# Finding the biaxial strain in the (001) plane that gives Zr3HfO8 (P-4m2) a chosen mean nearest-neighbour distance

The question is this. At what biaxial strain in the (001) plane does the mean nearest-neighbour distance of Zr3HfO8 (P-4m2) reach 2.018 Å, within 0.002 Å? We answer it with PET-OMAD-S calculations in UPET. Only a fixed set of settings is allowed: -4.5, -3, -1.5 and 0 %.

The first run is at 0 %. It gives 2.065 Å.

The result so far is too high. Physics gives a guide here: stretching a crystal usually moves its atoms apart. Following it, we choose -3 % and obtain 2.035 Å.

A straight line through the last two runs reaches the target at about -4.7 %. The nearest setting available is -4.5 %. It gives 2.018 Å.

The target is met, so the search finishes.